Question: for which pressure is the density of V (bcc) equal to 6.78 g/cm³, within 0.02 g/cm³? I settle it with calculations at the PBEsol level in SIESTA 5.4.2. Runs are only possible at 0, 2.5, 5, 7.5 and 10 GPa.

Starting at 0 GPa, I get 6.48 g/cm³. 2.5 GPa is the next setting I try, because the value is too low and pressure raises the density. It yields 6.56 g/cm³.

A straight line through the last two runs reaches the target at about 9.4 GPa. The nearest available setting is 10 GPa, which gives 6.79 g/cm³. This is within the tolerance, so the search ends here after three runs.

The table below lists every run I made, in the order I made them.

```
pressure (GPa)  density (g/cm³)
0                          6.48
2.5                        6.56
10                         6.79
```